**Which of the crystals of space group P4/mmm that contain tin has the wanted c-axis Drude plasma energy**

We search 9 crystals of space group P4/mmm that contain tin for one with a c-axis Drude plasma energy of 8.810 eV, within 0.200 eV. One candidate at a time is calculated with r2SCAN in the unnamed code.

Earlier calculations give the volume per atom of each candidate, as listed below.

```
candidate,volume per atom (Å³)
NiAuSn4,22.684
InCuSn2,22.668
InAg2Sn,21.064
InAuSn2,23.962
AgPd2Sn,16.878
AgAu2Sn,19.344
CoNiSn2,15.304
CoAuSn4,22.145
AuPdSn4,23.936
```

Earlier results for crystals of space group P4/mmm that contain tin show that those with a larger volume per atom mostly have a higher c-axis Drude plasma energy. This rule guides the choice of the next candidate.

The first calculation is for AuPdSn4 and gives 6.999 eV.

To raise the result, we choose a larger volume per atom. The candidate InAuSn2 (23.962 Å³) gives 8.806 eV.

No further crystals need to be checked, because this result is within the tolerance. This crystal is the one that was looked for.